Search among crystals that contain niobium by formation energy

This section searches 9 crystals that contain niobium for one with a formation energy of -0.768 eV/atom, within 0.020 eV/atom, calculating one candidate at a time with rev-vdW-DF2 in Quantum ESPRESSO. The following table lists the known mean atomic mass of every candidate.

<table>
<tr><th>candidate</th><th>mean atomic mass (u)</th></tr>
<tr><td>Ta3NbS8 (R3m)</td><td>74</td></tr>
<tr><td>Nb2WMoTe8 (Pmm2)</td><td>124</td></tr>
<tr><td>TaNbTe4 (P-6m2)</td><td>131</td></tr>
<tr><td>NbWSe4 (Cm)</td><td>99</td></tr>
<tr><td>HfNbTe3S (P3m1)</td><td>114</td></tr>
<tr><td>NbWSeS3 (P3m1)</td><td>75</td></tr>
<tr><td>Nb2WMoSe8 (Imm2)</td><td>91</td></tr>
<tr><td>Nb2ReMoS8 (Pmm2)</td><td>60</td></tr>
<tr><td>NbTeSe (P-6m2)</td><td>100</td></tr>
</table>

For crystals that contain niobium, earlier results point to a trend: a higher mean atomic mass mostly comes with a higher formation energy. The choice of candidates follows it.

The search begins with Ta3NbS8, which gives -1.204 eV/atom. The next candidate, HfNbTe3S, has a higher mean atomic mass (114 u), as the last result was too low. It gives -0.759 eV/atom. Since the result falls within the tolerance of the target, this crystal is the answer and the search ends.